### Searching sheets that contain vanadium for a given work function

Calculations with PBE+D3(BJ), run in VASP 6.6.1, are made one candidate at a time to find which of 14 sheets that contain vanadium reaches a work function of 4.549 eV, within 0.040 eV. For each candidate, the mean nearest-neighbour distance is already available from earlier calculations.

| candidate | form | mean nearest-neighbour distance (Å) |
|---|---|---|
| VSnSe3S | single layer | 2.4707 |
| TaVSnS6 | single layer | 2.4394 |
| VTe2 | parallel, Te over a deeper Te | 2.6755 |
| VSnS4 | single layer | 2.4142 |
| VCl3 | single layer | 2.3714 |
| VSnSe2S2 | 2 layers | 2.4510 |
| VSnSe4 | 2 layers | 2.5268 |
| VOF | 2 layers | 1.9647 |
| HfVTe4 | 2 layers | 2.7590 |
| VMn3O8 | single layer | 1.9220 |
| VPt3Se8 | 2 layers | 2.5016 |
| VSn2S6 | 2 layers | 2.4506 |
| VSeS | 2 layers | 2.3766 |
| VSbSe4 | single layer | 2.5448 |

Among sheets that contain vanadium, a larger mean nearest-neighbour distance mostly goes with a smaller work function, according to earlier results. The search uses this to choose the next candidate. Calculating VOF first gives a work function of 5.483 eV. Too high. A larger mean nearest-neighbour distance should help, so VSeS (2.3766 Å) comes next and yields 4.897 eV. A linear estimate from the last two results places the target near a mean nearest-neighbour distance of 2.6212 Å. The closest remaining candidate is VTe2 (2.6755 Å), which yields 4.567 eV. This crystal is the one that was looked for, and the search ends here.